# Setting the band gap of MgS (rock salt) by pressure

For MgS (rock salt), the pressure is sought that brings the band gap to 4.031 eV, within 0.020 eV, using HSE06@PBE calculations in GPAW. The crystal structures were relaxed beforehand with PBEsol. Only the settings 0, 5, 10 and 15 GPa can be computed.

Run one, at 0 GPa: 3.904 eV.

Since the first run sat at the edge of the available settings and fell short of the target, the search can move in one direction only. 10 GPa comes next and yields 4.135 eV.

By a linear estimate the target lies at about 5.5 GPa. The run at 5 GPa, the nearest setting, gives 4.034 eV.

That result meets the target of 4.031 eV within the tolerance. The search stops after three runs.